For LaCl3 (P6_3/m), we search for the thickness of a film with (0001) faces that brings the mean nearest-neighbour distance to 2.7814 Å, within 0.0020 Å. Each run uses PBEsol in Quantum ESPRESSO 7.5. The available runs use 4.3, 6.5, 8.6 and 10.8 Å, and nothing lies in between.

We start at 6.5 Å and obtain 2.7736 Å. Too low, and with only one run we cannot yet choose a direction. At 8.6 Å, the second run yields 2.7815 Å. The result falls within the tolerance, which completes the search.